Which of 11 crystals of space group Pmmm has a transverse speed of sound of 3.25 km/s, within 0.05 km/s? Candidates are calculated one at a time with MACE-MPA-0 in MACE.

Known mean nearest-neighbour distances of the candidates, taken from earlier calculations:

| candidate | mean nearest-neighbour distance (Å) |
|---|---|
| Ni2CuIr | 2.576 |
| Sn2Pb2Te3Se | 3.169 |
| Mg2Zn3CdO6 | 2.141 |
| YSc5N6 | 2.266 |
| NiCuPd4Sn2 | 2.728 |
| KMgHBr2 | 2.562 |
| MnFe2Ni7Ru2 | 2.523 |
| FeNi2 | 2.491 |
| FeNi2Pt | 2.531 |
| Fe2NiPt | 2.543 |
| Sc2ZrAs2Se2 | 2.690 |

Within crystals of space group Pmmm, earlier results mostly pair a larger mean nearest-neighbour distance with a lower transverse speed of sound. The selection follows this.

Starting with Fe2NiPt, the result is 2.58 km/s.

With the value too low, YSc5N6 comes next for its smaller mean nearest-neighbour distance of 2.266 Å, and it gives 5.78 km/s.

The two most recent results, joined by a straight line, point to a mean nearest-neighbour distance of roughly 2.485 Å. FeNi2, with 2.491 Å, is the nearest remaining candidate, and its calculation gave 3.24 km/s.

That matches the target within tolerance, and the search ends with this crystal.